Among 10 crystals of space group R3m, one with a band gap of 1.202 eV is sought, within 0.050 eV. The band gap comes from PBEsol runs in Quantum ESPRESSO 7.5, one candidate after the other. Before these calculations, each structure was relaxed with LDA.

The table lists the known mean atomic mass for each candidate.

| candidate | mean atomic mass (u) |
|---|---|
| In2SbAs | 107 |
| Al2In2Sb3As | 90 |
| TaCuIr3W | 167 |
| Cd4HgRh2Si | 111 |
| Al3GaAsP3 | 40 |
| Li4HgRh2Si | 58 |
| Ga4InN5 | 46 |
| Si2GeN4 | 26 |
| Si9Ge | 33 |
| Si4GeC5 | 25 |

Among crystals of space group R3m, a higher mean atomic mass has mostly gone with a smaller band gap in earlier results. The choice follows this trend.

For Li4HgRh2Si, the first candidate, the band gap comes out as 0.000 eV.

The result falls short of the target, so a crystal with a lower mean atomic mass follows. Si2GeN4, with 26 u, gives 2.593 eV.

That is too high, so the next candidate has a higher mean atomic mass: Ga4InN5, at 46 u. It gives 0.724 eV.

A linear estimate from the last two results gives a mean atomic mass of about 41 u. The closest remaining candidate is Al3GaAsP3, with 40 u. It gives 1.232 eV.

This is the crystal that was looked for, so the search ends.